The biaxial strain in the (10-10) plane is sought at which the volume per atom of CaSnB2O6 (R-3) comes to 11.199 Å³ (tolerance 0.010 Å³). Method: CHGNet 0.3.0 in the chgnet package. Runs are possible only at -1.5, -1, -0.5 and 0 %.

At -0.5 %: 11.337 Å³.

Because stretching a crystal usually gives it more volume, a value that is too high calls for -1 %. Result: 11.270 Å³.

A linear estimate puts the target at about -1.53 %, so -1.5 % is next and gives 11.204 Å³.

The result is close enough to 11.199 Å³, so the search is complete after three runs.

In order, the runs were as follows.

| strain (%) | volume per atom (Å³) |
|---|---|
| -0.5 | 11.337 |
| -1 | 11.270 |
| -1.5 | 11.204 |